Our target is a band gap of 0.63 eV for Cs2Ge2Br3Cl3 (P-4m2), within 0.02 eV, and the setting to vary is the pressure. Each run is a PBEsol calculation in Quantum ESPRESSO. The structures used here come from an earlier relaxation with PBE, a different method from the one used for the values. The choice is limited, as the calculations can be carried out only at 0, 0.5, 1, 1.5 and 2 GPa.

The opening run is made at 0.5 GPa and returns 0.71 eV. So far the value is too high, and with a single run there is no telling which direction helps. At 1.5 GPa, the second run gives 0.55 eV.

On a straight line through the last two points, the target falls at about 1.00 GPa. The closest setting we can use is 1 GPa, and it yields 0.63 eV. Close enough to the target of 0.63 eV, that result ends the search.